So, for Ag2O (Pn-3m), we're looking for the biaxial strain in the (001) plane where the maximum zone-centre phonon frequency without LO shift comes out at 569.33 cm⁻¹, within 0.50 cm⁻¹. Each run is a PBEsol calculation in VASP 6.6.1. The runs available to us cover -1.5, -1, -0.5 and 0 %, and nothing in between.

The first run, at 0 %, gives 565.82 cm⁻¹. Look at where we started: an end of the range, and the value was already too low. Only one direction is left, so we go to -0.5 %, which gives 569.54 cm⁻¹. That is within the tolerance, so we stop.